Finding the pressure that gives Lu2Si2O7 (C2/m) a target mean nearest-neighbour distance

At which pressure does the mean nearest-neighbour distance of Lu2Si2O7 (C2/m) come to 1.722 Å, within 0.002 Å? Calculations with HSE06 in the unnamed plane-wave code answer the question. Runs exist only at the following settings: 0, 4, 8, 12 and 16 GPa.

We start at 0 GPa and obtain 1.732 Å. The value so far is too high. Since pressure usually brings the atoms closer together, the search moves to 4 GPa, which gives 1.722 Å. The result is close enough to the target, and no further run is needed.